# Matching a required minimum direct gap within crystals that contain nitrogen

The question is which of 11 crystals that contain nitrogen has a minimum direct gap of 4.416 eV, within 0.200 eV. I calculate the minimum direct gap with PBEsol0 in VASP, one candidate at a time. I did not relax the structures in this step. They had been relaxed with PBE beforehand.

For each candidate I already have the mean atomic mass:

\begin{tabular}{lr}
\hline
candidate & mean atomic mass (u) \\
\hline
B3PN2 (Imm2) & 15.2 \\
Sc3InN4 (Pmmm) & 38.2 \\
YScGaN3 (P3m1) & 40.9 \\
Sc5InN6 (P2/m) & 35.3 \\
Al7BN8 (Pm) & 19.5 \\
CdSiSbN (P3m1) & 69.1 \\
YScAlN3 (I4mm) & 33.8 \\
YScGaN3 (I4mm) & 40.9 \\
BN (wurtzite) & 12.4 \\
AlGaInN3 (P3m1) & 42.3 \\
Sc2AlN3 (I-4m2) & 26.5 \\
\hline
\end{tabular}

Earlier results for crystals that contain nitrogen show that those with a higher mean atomic mass mostly have a smaller minimum direct gap. This relation guides the choice among the candidates. The first candidate is BN, with a minimum direct gap of 10.573 eV. Since the result is above the target, I picked a crystal with a higher mean atomic mass: AlGaInN3, at 42.3 u. It gives 2.515 eV. Linear estimate from the last two results: a mean atomic mass of about 35.2 u. Nearest remaining candidate: Sc5InN6, with 35.3 u. Result: 2.211 eV. With Sc5InN6 the result moved away from the target. So mean atomic mass alone does not settle it, and I continue. Since the result is below the target, I picked a crystal with a lower mean atomic mass: Al7BN8, at 19.5 u. It gives 5.900 eV. From the last two runs, a straight line reaches the target at a mean atomic mass of about 25.9 u. I took Sc2AlN3 (26.5 u), the nearest one left, and got 4.281 eV. That matches the target of 4.416 eV, and the search ends after five runs.